# Picking out one of the crystals that contain hydrogen by its formation energy

The question is which of 8 crystals that contain hydrogen has a formation energy of −0.5789 eV/atom, within 0.0400 eV/atom. The formation energy is calculated for one candidate at a time with SCAN in GPAW. Earlier calculations already give the mean nearest-neighbour distance for every candidate, as listed here:

```
candidate	structure	mean nearest-neighbour distance (Å)
LiH	rock salt	2.0088
Ga2PbH2	P-3m1	1.8811
NaZn2CuH6	Fm-3m	1.9188
BaLiH3	cubic perovskite	2.1674
Cs2HBr	P4/mmm	3.5069
BaGa2H2	P-3m1	1.9021
CaLiH3	cubic perovskite	1.9524
LiSrH3	cubic perovskite	2.0518
```

Earlier results for crystals that contain hydrogen show that those with a larger mean nearest-neighbour distance mostly have a lower formation energy, which helps guide the choice of the next candidate.

1. For the first candidate, NaZn2CuH6, the calculated formation energy is 0.2912 eV/atom.
2. As the result lies above the target, the search continues with Cs2HBr, where the mean nearest-neighbour distance is larger at 3.5069 Å, and obtains −1.1640 eV/atom.
3. The value falls short, so the next choice is BaLiH3, whose mean nearest-neighbour distance of 2.1674 Å is smaller. Its result is −0.6243 eV/atom.
4. Following a linear estimate based on the last two results, a mean nearest-neighbour distance near 2.0547 Å should hit the target. Among the candidates left, LiSrH3 (2.0518 Å) is nearest and gives −0.6135 eV/atom.

This is the crystal we were looking for, so the search stops here.